Which of 8 crystals that contain aluminium has a minimum optical phonon frequency of 81.7 cm⁻¹, within 6.0 cm⁻¹? The minimum optical phonon frequency is calculated with r2SCAN in the unnamed plane-wave code, one candidate at a time.

Values of the bulk modulus for all candidates, known from earlier calculations, are given here.

| candidate | structure | bulk modulus (GPa) |
|---|---|---|
| TaAlCoNi | P4mm | 209.61 |
| Al3Ga3SbAs5 | P3m1 | 70.15 |
| TiAlN2 | P4/mmm | 278.42 |
| AlCuAg | P3m1 | 116.45 |
| AlGa3In2Sb6 | P3m1 | 48.82 |
| SrAl2 | cubic Laves | 51.58 |
| TiAlIr | I4mm | 179.33 |
| Al5Sb4As | I-4 | 59.08 |

Earlier data on crystals that contain aluminium show a tendency that helps here. Those with a higher bulk modulus mostly also have a higher minimum optical phonon frequency, and the next candidate is chosen accordingly.

1. The first calculation, for Al3Ga3SbAs5, gives a minimum optical phonon frequency of 39.2 cm⁻¹.
2. That is too low, so the next candidate has a higher bulk modulus: AlCuAg, with 116.45 GPa. It gives 79.2 cm⁻¹.

This crystal is the one that was looked for, so the search ends here.